Which of 12 crystals of space group I-42m has a lattice parameter a of 5.5746 Å, within 0.0300 Å? The lattice parameter a is calculated with CHGNet 0.3.0 in the chgnet package, one candidate at a time. The following table gives the known mean atomic mass for every candidate.

| candidate | mean atomic mass (u) |
|---|---|
| ZnCu2GeSe4 | 72.6 |
| LiHf2BiO6 | 66.9 |
| LaAl2BiO6 | 49.8 |
| Si7C | 26.1 |
| ZnAg2SnS4 | 66.0 |
| TiSn3O8 | 44.3 |
| LaAl2FeO6 | 34.5 |
| Zr3SnO8 | 43.4 |
| LaScAl2O6 | 33.4 |
| AlGa2InP4 | 50.6 |
| CdCu2SnSe4 | 84.3 |
| SrLi2SnS4 | 43.6 |

The choice of candidate rests on a trend from earlier results for crystals of space group I-42m. Those with a higher mean atomic mass mostly show a larger lattice parameter a. The first candidate is TiSn3O8, with a lattice parameter a of 5.0554 Å. Too low, so we move to a higher mean atomic mass. For ZnAg2SnS4, with 66.0 u, the result is 5.6034 Å. The match is within the tolerance, so the search over crystals is complete.